Here the search runs over crystals, not settings: 16 crystals that contain lithium, each calculated in turn with MACE-MPA-0 in MACE 0.3.16, until one has an elastic constant C33 of 80.97 GPa within 9.00 GPa.

From earlier calculations we already know the volume per atom for each candidate:

| candidate | structure | volume per atom (Å³) |
|---|---|---|
| Rb2Li2Br2O | I4/mmm | 25.332 |
| Li3Ag3SbAs | P3m1 | 19.172 |
| Li2NbCuO4 | P-6m2 | 11.752 |
| Li2ZrWO6 | R3 | 11.286 |
| LiTa2AgO6 | R3 | 11.914 |
| LiTlSnSb2 | P-4m2 | 36.047 |
| LiSn2SbO6 | R3 | 12.949 |
| LiFeO2 | R3m | 10.050 |
| RbLiBi2O6 | R3 | 14.942 |
| Li2BiPO6 | R3 | 10.781 |
| LiMg2InS4 | I-42m | 23.228 |
| LiGaO2 | P4/mmm | 8.670 |
| Li2TiWO6 | R3 | 10.542 |
| LiSn2BiO6 | P4/mmm | 13.400 |
| K3LiCr2O8 | P-3m1 | 15.762 |
| Li2PbAsN | P4/mmm | 16.297 |

Earlier results for crystals that contain lithium show that those with a larger volume per atom mostly have a lower elastic constant C33. We use this to guide the choice.

Starting with LiTa2AgO6, we get an elastic constant C33 of 197.01 GPa. The result is above the target, so we move to a larger volume per atom. The crystal Li3Ag3SbAs, at 19.172 Å³, gives 83.98 GPa. That matches 80.97 GPa closely enough, and we have found our crystal.